# Memo: which of the crystals that contain selenium meets the wanted band gap

Goal: among 15 crystals that contain selenium, find one with a band gap of 1.21 eV within 0.10 eV. The band gap is computed with GLLB-SC in GPAW 26.7.0 for one candidate after another. Structural relaxation was done separately, with r2SCAN, before the calculations reported here.

The table below gives the known mean atomic mass of each candidate.

| candidate | mean atomic mass (u) |
|---|---|
| Cd4Te2SeS (P-42m) | 102.0 |
| Mg8TeSe3S4 (P3m1) | 42.9 |
| ZrSnSe2S2 (P-4) | 72.0 |
| Ga2HgSe4 (I-4) | 93.7 |
| Ge2SnSe3 (Cm) | 83.5 |
| SrGa2Se4 (Cccm) | 77.6 |
| SiSnSe4 (I-4) | 77.1 |
| MgHfSe3 (R-3) | 87.9 |
| Zn3SeS2 (Imm2) | 56.5 |
| CdPbSe2 (I4/mcm) | 119.4 |
| MgCdSeS (Pmm2) | 61.9 |
| Mg2CdSe2S (Cmc2_1) | 58.5 |
| Zn3CdTeSe3 (R3m) | 84.1 |
| Pb8Se5S3 (Pmm2) | 134.3 |
| ZnCd3Te3Se (Amm2) | 108.0 |

Earlier results for crystals that contain selenium show that those with a higher mean atomic mass mostly have a smaller band gap. This relation guides the choice among the candidates.

1. For Mg8TeSe3S4, the first candidate, I get 3.05 eV.
2. Since the result is above the target, I picked a crystal with a higher mean atomic mass: Zn3CdTeSe3, at 84.1 u. It gives 1.59 eV.
3. Linear estimate from the last two results: a mean atomic mass of about 94.8 u. Nearest remaining candidate: Ga2HgSe4, with 93.7 u. Result: 1.84 eV.
4. The result for Ga2HgSe4 moved away from the target, against the rule of thumb, so mean atomic mass is not the only factor. I continue the search. Since the result is above the target, I picked a crystal with a higher mean atomic mass: ZnCd3Te3Se, at 108.0 u. It gives 1.27 eV.

That is within tolerance of the target, so this is the crystal the search was for.